For SiSe2 (Ibam), the pressure is sought at which the density equals 5.11 g/cm³ within 0.04 g/cm³. The search uses PBEsol as implemented in the unnamed plane-wave code. Only the settings 0, 0.3, 0.9, 1.5, 2.1, 3, 4.5, 5, 7.5, 9, 10, 15, 22.5 and 30 GPa are available for these runs.

Run one is made at 0 GPa and gives 3.60 g/cm³. It is known that pressure raises the density. With the present value too low, the search therefore moves to 5 GPa, which returns 4.63 g/cm³.

Fitting a straight line to the last two results puts the target at roughly 7.33 GPa. The closest setting that can be used is 7.5 GPa, and it gives 4.88 g/cm³. On a linear estimate from the two most recent runs, the target lies near 9.80 GPa. A run at 10 GPa, the nearest available setting, gives 5.10 g/cm³. That lies within tolerance of the target of 5.11 g/cm³, and the search stops after four runs.